Among 12 crystals of space group P4/mmm that contain bismuth, we look for one with a density of states near the Fermi level of 0.538 states/eV per atom ± 0.020 states/eV per atom. Candidates are calculated one by one with r2SCAN in GPAW.

Each candidate's mean nearest-neighbour distance, as found in earlier calculations, is given in the table.

| candidate | mean nearest-neighbour distance (Å) |
|---|---|
| KRu2BiO6 | 2.092 |
| InTl2Bi3 | 3.324 |
| BaPd2Bi2 | 2.980 |
| CaPbBi2 | 3.461 |
| GaInBi2 | 3.256 |
| BiSb | 3.171 |
| LiBi | 3.202 |
| CsZn4Bi2As | 2.863 |
| Ba2TaBiO6 | 2.255 |
| RbRu2BiO6 | 2.104 |
| CaSnBi2 | 3.424 |
| NaBiTe2 | 3.114 |

In earlier results for crystals of space group P4/mmm that contain bismuth, mean nearest-neighbour distances and densities of states near the Fermi level mostly rise together. A larger mean nearest-neighbour distance thus suggests a higher density of states near the Fermi level.

CsZn4Bi2As is calculated first and gives 0.142 states/eV per atom. Since the value is too low, the next candidate has a larger mean nearest-neighbour distance: CaPbBi2, with 3.461 Å. Result: 0.525 states/eV per atom. This crystal meets the target 0.538 states/eV per atom, and the search ends.